Among 11 crystals that contain barium, we look for one with a formation energy of -1.34 eV/atom within 0.05 eV/atom. SOGGA calculations in VASP 6.6.1 handle one candidate after the other.

Below, we list the mean atomic mass that is already known for each candidate.

\begin{tabular}{lrr}
\hline
candidate & structure & mean atomic mass (u) \\
\hline
Ba2Ca2BiPS & I4mm & 90 \\
Ba2LuRuO6 & Fm-3m & 65 \\
BaW2O6 & P-31m & 67 \\
BaTiSe3 & P4mm & 84 \\
BaMo2O6 & P-31m & 47 \\
BaSrScBiO6 & R3 & 57 \\
Ba2Ca2BiSbS & I4mm & 103 \\
Ba2ScBiO6 & R-3 & 62 \\
BaWMoO6 & P312 & 57 \\
BaTiO3 & P4mm & 47 \\
Ba2Ca2BiAsS & I4mm & 96 \\
\hline
\end{tabular}

Among crystals that contain barium, a higher mean atomic mass mostly goes with a higher formation energy, according to earlier results. The search uses this to pick candidates. For Ba2ScBiO6, the first candidate, the calculation yields -2.51 eV/atom. The result falls short of the target. We pick Ba2Ca2BiSbS, with a higher mean atomic mass of 103 u, and obtain -1.34 eV/atom. That matches the target of -1.34 eV/atom within the tolerance, and the search ends after two runs.